**H9C14I (Pnma): finding the pressure that gives a chosen volume per atom**

We seek the pressure at which the volume per atom of H9C14I (Pnma) comes to 10.213 Å³, within 0.100 Å³. Each run is a calculation with r2SCAN+D3(BJ) in the unnamed plane-wave code. The settings open to calculation are 0, 1.5, 3 and 6 GPa.

The first run, at 0 GPa, gives 11.085 Å³. The current value is too high. Since pressure lowers the volume per atom, the setting should move accordingly. The next run uses 3 GPa. Its value is 9.624 Å³.

The last two runs define a straight line. It meets the target at roughly 1.8 GPa, so the next run is at 1.5 GPa. The value is 10.147 Å³. With this result the target is met within the tolerance. In total the search took three runs.

For reference, the next table records every run in this section. The rows follow the order in which the runs were made.

```
pressure (GPa)	volume per atom (Å³)
0	11.085
3	9.624
1.5	10.147
```